**Finding the biaxial strain in the (001) plane that gives In2Au (antifluorite) a target density**

Calculations with r2SCAN in the unnamed plane-wave code are used to find out at which biaxial strain in the (001) plane the density of In2Au (antifluorite) equals 10.230 g/cm³, to within 0.010 g/cm³. No run can be made at settings other than -3, -2, -1 and 0 %.

The first run, at 0 %, gives 10.011 g/cm³. The next setting follows from the fact that stretching a crystal usually lowers its density. Since the value so far is too low, the run is made at -1 %, and the result is 10.074 g/cm³. A straight line through the last two runs reaches the target at about -3.5 %. The nearest available setting is -3 %, which gives 10.237 g/cm³. This result is within the tolerance, so the search ends here.

Here is the complete set of runs from this workflow, arranged by the order of execution.

```
strain (%)  density (g/cm³)
0                    10.011
-1                   10.074
-3                   10.237
```